### A search among crystals that contain nickel for a given Sommerfeld coefficient

Among 11 crystals that contain nickel, a crystal with a Sommerfeld coefficient of 1.090 mJ/(K²·mol of atoms), within 0.100 mJ/(K²·mol of atoms), is sought. Each candidate is calculated in turn with PBEsol+DMFT using w2dynamics 1.1.5 on the bands of Quantum ESPRESSO 7.5. The crystal structures had been relaxed beforehand with r2SCAN. The calculations assume a paramagnet at 600 K. Values of maximum instantaneous d-shell moment for all candidates are available from previous calculations:

```
candidate          max. instantaneous moment of a d shell (μB)
NiBiO3 (R3m)                                             1.370
Ni2Ir7 (P-31m)                                           1.071
Al2Ni2CuAg5 (Pm)                                         1.012
InNiSn (I4/mmm)                                          0.940
CaNi2Ge2 (I4/mmm)                                        0.978
V3Ni (Pm-3n)                                             1.905
Nb3Ni (Pm-3n)                                            1.744
NiGe (P6/mmm)                                            0.983
Al3Ni2Ag (P4/mmm)                                        0.923
Co6NiRu (Pmm2)                                           1.636
Ni2BC (Amm2)                                             1.050
```

Earlier results for crystals that contain nickel show that a larger maximum instantaneous d-shell moment mostly comes with a larger Sommerfeld coefficient. This trend guides the choice of candidates.

The search starts with CaNi2Ge2, which gives 1.649 mJ/(K²·mol of atoms).

The result is too high. The next candidate, Al3Ni2Ag, has a smaller maximum instantaneous d-shell moment (0.923 μB) and gives 0.733 mJ/(K²·mol of atoms).

Since the value falls short of the target, a crystal with a larger maximum instantaneous d-shell moment is chosen next. This is InNiSn, at 0.940 μB, which gives 1.055 mJ/(K²·mol of atoms).

InNiSn meets the target with 1.055 mJ/(K²·mol of atoms), after three runs.